We calculate the work function of 8 films that contain germanium one after the other with PBE in GPAW 26.7.0, until a value lies within 0.030 eV of 4.303 eV. Earlier calculations already provide the mean nearest-neighbour distance for each candidate. These values are:

```
candidate	crystal structure	film	mean nearest-neighbour distance (Å)
FeGe(10-10)	P6/mmm	10.0 Å	2.4369
ZrTiGe2(11-20)	P-6m2	5.9 Å	2.5730
NiPd2RuGe2(001)	P-4m2	19.5 Å	2.4822
SiGePbC(11-20)	R3m	5.8 Å	2.0910
RuGe(001)	P2_13	7.3 Å	2.4837
Rh3SiGe2(100)	–	9 Å, Si at the surface	2.4180
SrCaGe4(11-20)	–	8 Å, Ca at the surface	2.7813
PtIrGe2(010)	Pmc2_1	12.6 Å	2.4674
```

Within films that contain germanium, earlier results link a larger mean nearest-neighbour distance to a smaller work function in most cases. Candidates are chosen with this in mind.

First, RuGe(001) is calculated. Its work function is 4.611 eV. The result exceeds the target. Moving to a larger mean nearest-neighbour distance, we take SrCaGe4(11-20) (2.7813 Å), which gives 3.990 eV. A linear estimate from the last two results points to a mean nearest-neighbour distance near 2.6313 Å. The closest remaining candidate is ZrTiGe2(11-20), at 2.5730 Å, with 4.023 eV. Based on the results so far and the search rule, the wanted crystal should have a mean nearest-neighbour distance between 2.4837 Å and 2.5730 Å. None of the untried candidates lies in this range. The closest result was that of ZrTiGe2(11-20), at 4.023 eV.